The goal is a crystal with a mean nearest-neighbour distance of 1.91 Å, within 0.04 Å. The candidates are 10 crystals of space group Imma. We compute them one after another with PET-OMat-S in UPET 0.3.1.

The mean atomic mass is already known for every candidate, as listed below.

```
candidate,mean atomic mass (u)
MgGaInO4,38.98
NbVC2,41.97
ZnCoNiO4,35.29
Si2Ge,42.93
ZrFePd,84.50
GeSeS,61.22
AgAu,152.42
CdPb3Te4,155.55
Cd2SnO4,58.22
NbW,138.37
```

Among crystals of space group Imma, those with a higher mean atomic mass mostly have a larger mean nearest-neighbour distance, according to earlier results. The search uses this trend. The first candidate is Si2Ge. Its mean nearest-neighbour distance comes out as 2.39 Å. The value lies above the target, so we move to a lower mean atomic mass. ZnCoNiO4 has 35.29 u and gives 1.92 Å. With this result inside the tolerance, the search identifies this crystal and stops.